Matching a desired formation energy within a set of crystals of space group P4/mmm that contain iodine

We wish to identify which of 10 crystals of space group P4/mmm that contain iodine comes within 0.02 eV/atom of a formation energy of −0.74 eV/atom. Each candidate is calculated separately in VASP with PBEsol.

We already know the mean atomic mass of all candidates. It is listed below.

```
candidate   mean atomic mass (u)
KCdI2Br                       97
SrLi4Se2I2                    59
CsNaPb2I6                    133
CsRbPb2I6                    139
CsKPb2I6                     135
RbIBr2                        93
In3IO4                        67
Rb5PI2                        89
SrCaPI                        71
NaTlPb2I6                    140
```

Among crystals of space group P4/mmm that contain iodine, a higher mean atomic mass has mostly gone together with a higher formation energy in earlier results. This helps us decide which candidate to try next.

1. A first calculation is made for RbIBr2. The result is −0.94 eV/atom.
2. Because this is too low, the next run is for CsKPb2I6, a crystal with a higher mean atomic mass (135 u). It yields −1.10 eV/atom.
3. The result for CsKPb2I6 has moved away from the target, contrary to the rule of thumb. This shows that the mean atomic mass is not the only factor that matters. Since the value is too low, the next candidate should have a higher mean atomic mass. We take NaTlPb2I6 (140 u) and find −0.72 eV/atom.

This crystal therefore meets the target of −0.74 eV/atom, and the search is complete. It took three runs.